### Determination of the strain along [111] under uniaxial stress required for a target band gap in Ba2YNbO6 (Fm-3m)

The strain along [111] under uniaxial stress at which the band gap of Ba2YNbO6 (Fm-3m) reaches 2.833 eV, within 0.010 eV, was determined from PBE calculations performed with ABINIT 10.8.3. All calculations were performed on geometries previously relaxed with PBEsol. Runs can be performed only at the settings -4.5, -3, -1.5 and 0 %, and no intermediate values are accessible.

A first run at 0 % gave 3.077 eV. The first run sat at the edge of the available settings and exceeded the target. The search therefore moved inward to -3 %, where the result was 2.924 eV. Linear estimation from the last two runs gives approximately -4.8 %. The calculation was therefore performed at -4.5 %, the nearest setting available, and gave 2.837 eV. Agreement within the tolerance was thereby reached after three runs, and the search was ended.